This search finds the pressure for which the density of GeSb2Te3Se (Imm2) equals 5.919 g/cm³ within 0.030 g/cm³. Calculations: PBE, SIESTA 5.4.2. Calculations exist for 0, 1, 2 and 3 GPa and for no other settings.

The first run, at 3 GPa, gives 6.210 g/cm³. The current value is too high, and pressure raises the density. We therefore try 1 GPa and get 5.905 g/cm³. The result meets the tolerance. We stop here. An interpolation between runs puts exactly 5.919 g/cm³ at about 1.09 GPa.